Which of 11 crystals of space group I4/mmm has a refractive index of 1.89, within 0.05, is determined by calculating the refractive index for one candidate at a time with PBE in VASP 6.6.1.

Values of minimum direct gap from earlier calculations are available for all candidates. They are given below.

```
candidate   minimum direct gap (eV)
CsRb3H2Br2                      3.0
Zr2N2O                          1.9
Ta2O5                           1.7
La2TeO2                         2.2
CsRb3I2Br2                      3.8
SrCa2F6                         7.0
CsRb3Br2F2                      4.1
Y2TeO2                          2.2
BaO2                            2.3
Ce2ZrO6                         2.0
Sr2TiO4                         2.1
```

A trend is known from earlier results for crystals of space group I4/mmm: a larger minimum direct gap mostly goes with a lower refractive index. It is applied here to guide the choice.

For CsRb3Br2F2, the first candidate, a refractive index of 1.50 is obtained. As the last value lies below the target, CsRb3H2Br2, with a smaller minimum direct gap of 3.0 eV, follows. It yields 1.62. A smaller minimum direct gap is sought because the last value is too low. The candidate Sr2TiO4 (2.1 eV) is taken and gives 2.24. A straight line through the last two results puts the target at a minimum direct gap of about 2.6 eV. Of the remaining candidates, BaO2 comes nearest (2.3 eV) and gives 1.88. The target of 1.89 is met, so this is the crystal that was looked for.